Calculations with PBE in Quantum ESPRESSO 7.5 are used to search 15 crystals of three elements for one whose electronic permittivity comes to 9.511, allowing a deviation of 0.300, with one candidate calculated at a time.

The table below gives the minimum direct gap of the candidates, taken from earlier calculations.

\begin{tabular}{lrr}
\hline
candidate & structure & minimum direct gap (eV) \\
\hline
B3PN2 & I-4m2 & 1.659 \\
Li8ZrO6 & R-3 & 5.156 \\
TiSi2O6 & C222 & 4.186 \\
AlGa2P3 & P3m1 & 1.759 \\
CsHgF3 & cubic perovskite & 2.368 \\
LaClO & P4/nmm & 4.096 \\
ZrTi3O8 & P-4m2 & 2.226 \\
Al2GaP3 & Cmc2\_1 & 1.782 \\
Rb2IBr & P4/mmm & 3.416 \\
SiPbO3 & cubic perovskite & 3.292 \\
Sc3InN4 & C2/m & 1.445 \\
RbCdF3 & cubic perovskite & 4.414 \\
K2CO3 & P6\_3/mmc & 3.313 \\
PbZrO3 & cubic perovskite & 2.451 \\
LiAsF6 & R-3 & 4.736 \\
\hline
\end{tabular}

The choice of candidates is guided by earlier results for crystals of three elements, in which the electronic permittivity is mostly lower where the minimum direct gap is larger.

The search opens with TiSi2O6, for which the electronic permittivity comes to 2.759.

Since this is too low, a crystal with a smaller minimum direct gap is taken next: Sc3InN4, with a minimum direct gap of 1.445 eV, which gives 9.604.

With this result, the crystal in question is identified as the one that was sought, after two runs in total.